Our aim is a density of 4.40 g/cm³ for GaAlN2 (P3m1), within 0.01 g/cm³. The setting to vary is the biaxial strain in the (11-20) plane, and each run is a PBE calculation in GPAW 26.7.0. Runs can be done at -1, 0, +1 and +2 %, but not at any setting in between or beyond.

A first calculation at 0 % yields 4.53 g/cm³. The value we have is too high, and we know that stretching a crystal usually lowers its density. That points us to +1 %. This run gives 4.47 g/cm³. A linear estimate from the last two runs points to about +2.2 %. We use +2 %, the nearest setting we can run, and obtain 4.40 g/cm³. This result is close enough, so no further runs are needed.